For Cu2O (Pn-3m), which strain along [111] under uniaxial stress gives a transverse strain of 1.397 %, within 0.100 %? We answer this with calculations in UPET, using PET-MAD-S 1.6. A run may be requested at -3, -1.5, +1.5 and +3 %, but not at any other setting.

Starting at +3 %, we obtain -1.460 %. The current value is too low. It is known that a crystal that is stretched in one direction usually shrinks across it, so the appropriate next step is -1.5 %, for which the value is 0.705 %. A straight line through the last two runs reaches the target at about -2.9 %. The nearest available setting is -3 %, which gives 1.376 %. The result falls within the tolerance, so no further runs are needed. In all, three runs were made.